Among 10 films with (11-20) faces, the task is to identify a crystal whose ionisation energy equals 5.53 eV within 0.08 eV. Each candidate in turn is calculated with PBEsol in SIESTA. Earlier calculations provide the band gap of each candidate, and the table below summarises them.

```
candidate        crystal structure                     film  band gap (eV)
YAlO3(11-20)                  P3m1                    6.6 Å            3.9
GaInP2(11-20)                 P3m1                    4.0 Å            1.9
Cd2SeS(11-20)                 P3m1                    4.2 Å            2.6
GaAs(11-20)               wurtzite                   10.0 Å            1.3
SiSn(11-20)               wurtzite          8.5 Å, H-capped            1.5
LiInO2(11-20)                 R-3m                    4.8 Å            1.1
BaZrS3(11-20)                 P3m1                    6.7 Å            1.8
La2LuYO6(11-20)               P3m1                    5.6 Å            2.9
ZnCdSeS(11-20)                 R3m                    6.1 Å            2.1
CsKPtC2(11-20)                   –  10 Å, Cs at the surface            1.0
```

Earlier results suggest a useful rule for films with (11-20) faces: where the band gap is larger, the ionisation energy is mostly higher as well. The search followed this rule in choosing candidates. The first calculation is made for LiInO2(11-20) and gives 4.96 eV. With the result too low, SiSn(11-20) is chosen next for its larger band gap of 1.5 eV. It gives 4.73 eV. For SiSn(11-20), the value moved away from the target rather than towards it. The band gap therefore does not determine the outcome on its own, and the search goes on. With the result too low, ZnCdSeS(11-20) is chosen next for its larger band gap of 2.1 eV. It gives 5.72 eV. A straight line through the last two results puts the target at a band gap of about 2.0 eV. Of the remaining candidates, GaInP2(11-20) comes nearest, with 1.9 eV, and it gives 5.55 eV. This crystal therefore meets the target of 5.53 eV, and no further candidates need to be examined.